Dependence of the lattice parameter a of H4CN2O (P2_12_12) on pressure

At what pressure does the lattice parameter a of H4CN2O (P2_12_12) come to 3.465 Å, within 0.030 Å? Calculations with vdW-DF3-opt2 in Quantum ESPRESSO 7.5 answer this. The runs are restricted to 0, 0.5, 1 and 2 GPa.

At 0 GPa the result is 4.023 Å. It is known that pressure usually shortens the lattice parameters. As the value obtained so far is too high, 0.5 GPa is chosen next and yields 3.737 Å. A linear estimate places the target at about 0.98 GPa. The run at the nearest setting, 1 GPa, yields 3.619 Å. A straight line through the last two runs reaches the target at about 1.65 GPa, and the nearest available setting, 2 GPa, gives 3.480 Å. This meets the target within the tolerance and concludes the search.

A complete list of the runs, in the order made, follows.

```
pressure (GPa)	a (Å)
0	4.023
0.5	3.737
1	3.619
2	3.480
```